## Choosing the biaxial strain in the (0001) plane that gives ZrCrCN (R3m) a wanted mean nearest-neighbour distance

This search concerns ZrCrCN (R3m) and its mean nearest-neighbour distance. The target is 2.1174 Å, with a tolerance of 0.0009 Å. The setting to vary is the biaxial strain in the (0001) plane, and the runs use PBEsol in Quantum ESPRESSO. Calculations are available only at -1.5, -1, -0.5 and 0 %.

At 0 %, the first run gives 2.1355 Å. The current value is too high. From physics, stretching a crystal usually moves its atoms apart. The search therefore moves to −0.5 %. This run gives 2.1295 Å. Drawing a straight line through the last two results gives about −1.51 % for the target. The nearest setting available is −1.5 %. It yields 2.1177 Å. This is within the tolerance of the target. The search stops here.